### Matching a desired maximum zone-centre phonon frequency without LO shift across crystals of space group R-3

To find a crystal among 10 crystals of space group R-3 with a maximum zone-centre phonon frequency without LO shift of 621 cm⁻¹ (within 40 cm⁻¹), candidates were calculated one after another at the SevenNet-0 level using SevenNet. From earlier calculations, the mean nearest-neighbour distance is available for all candidates. These values are listed below.

| candidate | mean nearest-neighbour distance (Å) |
|---|---|
| Na2TaNbO6 | 2.09 |
| La2TiPbO6 | 2.13 |
| CuBiC2O6 | 1.50 |
| AlInS3 | 2.45 |
| CuAsC2O6 | 1.48 |
| SnPbB2O6 | 1.58 |
| CuSbC2O6 | 1.50 |
| La3Au4 | 3.07 |
| ScGaO3 | 1.99 |
| SiPbB2O6 | 1.55 |

Among crystals of space group R-3, a larger mean nearest-neighbour distance has mostly gone with a lower maximum zone-centre phonon frequency without LO shift in earlier results, and the choice of candidates is guided by this.

The first candidate is AlInS3, with a calculated maximum zone-centre phonon frequency without LO shift of 341 cm⁻¹. As the result is too low, La2TiPbO6 was taken next because of its smaller mean nearest-neighbour distance, 2.13 Å, and it gives 612 cm⁻¹. This crystal is therefore the one that was looked for, and the search ends after two runs.